# Maximum zone-centre vibration frequency of GeO2 (P3_121) as a function of share of O replaced by Se

At which share of O replaced by Se does the maximum zone-centre vibration frequency of GeO2 (P3_121) reach 523.44 cm⁻¹, within 90.00 cm⁻¹? Calculations with PBEsol in the unnamed plane-wave code are used to find out. Runs can be done only at 0, 66.7, 83.3 and 100 %, and at no other settings.

Run one is at 66.7 % and comes out at 751.77 cm⁻¹. This is too high, and the right direction is not yet known. At 100 %, the second run gives 277.41 cm⁻¹. Using a straight line through the two latest runs, the estimate is about 83 %. The nearest setting available is 83.3 %. Result: 725.43 cm⁻¹. Between 83.3 % and 100 %, two adjacent settings, the result passes 523.44 cm⁻¹, yet neither one lands within tolerance. The nearest is 83.3 %, giving 725.43 cm⁻¹. A linear estimate places the crossing near 91 %.